Which of these 11 crystals that contain silicon has a density of 2.0 g/cm³, within 0.1 g/cm³? We find out by running r2SCAN in the unnamed plane-wave code on one candidate at a time. The table gives the mean atomic mass of each candidate, which we know from the start:

| candidate | structure | mean atomic mass (u) |
|---|---|---|
| Si6SnC3 | Cm | 32.33 |
| ZrNiSi2Ge2 | C2 | 58.56 |
| Si3Ge | R3m | 39.22 |
| Mg2Si | antifluorite | 25.56 |
| SiSn2C | P2_1/m | 69.38 |
| Sr2SiO4 | I4/mmm | 38.19 |
| PtSi3P2 | P1 | 56.88 |
| NbMoSi4 | Cmmm | 50.20 |
| ZrTiMo2Si4 | Pmm2 | 55.42 |
| TiTa3Si6Ge2 | C2 | 75.37 |
| V5Si | Cmmm | 47.13 |

We lean on a trend from earlier results. In crystals that contain silicon, the ones with a higher mean atomic mass mostly show a higher density, and that tells us where to look.

1. Our first calculation, for TiTa3Si6Ge2, gives a density of 8.5 g/cm³.
2. Too high. We move to a lower mean atomic mass and take Mg2Si, whose mean atomic mass is 25.56 u. It gives 2.0 g/cm³.

That is the one we want, so we stop the search after two runs.